At what strain along [0001] under uniaxial stress does Sc5GaN6 (P-6m2) have a mean nearest-neighbour distance of 2.104 Å, within 0.001 Å? Calculations with PBEsol in VASP answer this. Calculations are available only at the following settings: -1.5, 0, +1.5 and +3 %.

At 0 %, the starting point, the result is 2.111 Å. Too high, and with only one point the trend is unknown. A run at +3 % gives 2.096 Å. The last two runs, joined by a straight line, point to roughly +1.4 %. +1.5 % is the closest setting available and yields 2.104 Å. Here the result is close enough to 2.104 Å to fall within the tolerance, which ends the search.